How to set the biaxial strain in the (001) plane so that AuCl3 (P2_1/c) reaches a chosen extinction coefficient at 589 nm

At what biaxial strain in the (001) plane does AuCl3 (P2_1/c) reach an extinction coefficient at 589 nm of 1.38, to within 0.01? Calculations with rev-vdW-DF2 in VASP 6.6.1 can settle this. The choice is limited to 0, +0.75, +1.5 and +2.25 %, so any answer has to be one of those.

I started at 0 %, which gives 1.42.

Too high on the first try, and that try was already at one end of the range. So the remaining candidates all lie on one side, and the next run uses +0.75 %, giving 1.38. The result is within the tolerance around the target, which ends the search after two runs.